**The band gap of crystals that contain silver: a screening**

The task: among 15 crystals that contain silver, find a crystal with a band gap of 1.32 eV, within 0.10 eV. VASP with r2SCAN+D3(BJ) calculates one candidate after another. PBE provides the relaxed crystal structures that these calculations start from. The known mean atomic mass of all candidates appears in the following table.

| candidate | structure | mean atomic mass (u) |
|---|---|---|
| Li4AgCl5 | R-3m | 31.29 |
| Li3Ag2F5 | Immm | 33.16 |
| LiBe2AgP2 | P4mm | 32.46 |
| ZnAg2SiSe4 | P1 | 78.14 |
| CuAg3Br2Cl2 | R-3m | 77.23 |
| AgSn3 | Cu3Au type | 116.00 |
| AgPb3 | Cu3Au type | 182.37 |
| LiCdAg2 | Heusler | 83.77 |
| CsAgF2 | R-3m | 69.69 |
| InAg6Sn | P4/mmm | 110.09 |
| RbAg3O2 | P-3m1 | 73.51 |
| AgSb3 | Cu3Au type | 118.29 |
| In7Ag4Sn | P-43m | 112.83 |
| ZnAg2SiSe4 | C2 | 78.14 |
| AgAu4 | Immm | 179.15 |

To choose among the candidates, the search uses what earlier results show for crystals that contain silver, namely that a higher mean atomic mass mostly comes with a smaller band gap.

1. The search starts with AgPb3, whose band gap comes out as 0.00 eV.
2. The value falls short, so the search moves to a lower mean atomic mass. AgSb3, at 118.29 u, returns 0.00 eV.
3. A lower mean atomic mass should raise the value, so we try RbAg3O2 (73.51 u) and find 1.50 eV.
4. A higher mean atomic mass should bring the value down, so we try LiCdAg2 (83.77 u) and find 0.00 eV.
5. A linear estimate gives a mean atomic mass of about 74.74 u. CuAg3Br2Cl2 comes nearest among the remaining candidates, with 77.23 u, and its result is 0.43 eV.

The results collected so far and the rule behind the search point to a mean atomic mass between 73.51 u and 77.23 u. The untried candidates do not reach into this window, so the search closes without a find. Of the crystals computed, RbAg3O2 comes closest, with 1.50 eV.